Using PBE in SIESTA, we will calculate the ionisation energy of 11 films with (100) faces one by one until we find one at 7.10 eV, allowing a deviation of 0.10 eV. The structures used here were relaxed beforehand with a different method, PBEsol.

From earlier calculations we already know the band gap of each candidate. The table lists them.

| candidate | crystal structure | film | band gap (eV) |
|---|---|---|---|
| Sc2O3(100) | C2/m | 5.6 Å | 3.840 |
| Sc3Al2N5(100) | C2/m | 13.2 Å | 0.922 |
| GaInO3(100) | C2/m | 19.0 Å | 1.716 |
| Si5C(100) | I-4m2 | 3.6 Å, H-capped | 0.968 |
| K2PtH4(100) | I4/mmm | 8.5 Å | 2.711 |
| HfO2(100) | Pca2_1 | 7.8 Å | 4.098 |
| Cs3Rb3IBr2Cl3(100) | Cmm2 | 8.7 Å | 4.059 |
| YSc2In3N6(100) | – | 10 Å, Y at the surface | 0.326 |
| MgZnHgTe3(100) | Imm2 | 6.7 Å | 1.585 |
| Ga3In2As5(100) | I-4m2 | 4.1 Å | 1.346 |
| NaMgF3(100) | Pnma | 11.0 Å | 5.974 |

For films with (100) faces, earlier results show a common pattern: when the band gap is larger, the ionisation energy is mostly higher as well. Let's use that to pick candidates. We begin with YSc2In3N6(100). Its calculated ionisation energy is 3.22 eV. This is too low, so a crystal with a larger band gap is taken next: NaMgF3(100), with 5.974 eV. It gives 7.85 eV. Because the result is too high, we choose HfO2(100), whose band gap of 4.098 eV is smaller. Its result is 7.04 eV. That value is close enough to the target of 7.10 eV, and this crystal is the one the search was after. It took three runs.